This section seeks, among 9 crystals that contain magnesium, one whose effective hole mass is 0.835 mₑ within 0.020 mₑ. Each candidate is calculated in turn with SCAN in VASP. Prior to the calculations reported here, each structure was relaxed with r2SCAN.

For each candidate, the band gap is already known from earlier calculations and is given in the following table.

```
candidate   structure  band gap (eV)
MgZn2HgTe4      P-4m2           0.94
MgZnHgTe3        Imm2           0.84
MgAl2SnO6         R32           2.22
Mg5HgTe6           Cm           1.88
Mg2SnF6         P-62m           4.43
MgZn4O5         I-4m2           1.48
MgZn2CdTe4      P-4m2           1.52
MgHfAl2O6         R32           4.34
Mg4TeS3            Pm           2.61
```

For crystals that contain magnesium, earlier results indicate that a larger band gap usually comes with a larger effective hole mass. The search uses this as a guide.

Starting with Mg2SnF6, the calculation gives 2.999 mₑ. Since the value is too high, a crystal with a smaller band gap is chosen next. This is MgZn2HgTe4, with 0.94 eV, and it gives 0.204 mₑ. From a straight line through the last two points, a band gap of about 1.73 eV should meet the target. The nearest candidate left is Mg5HgTe6, at 1.88 eV, giving 0.381 mₑ. According to a linear estimate from the last two results, the target lies at a band gap of about 4.29 eV. Among those left, MgHfAl2O6 is nearest (4.34 eV) and gives 0.828 mₑ. Here the tolerance is met, and this crystal is the one that was looked for.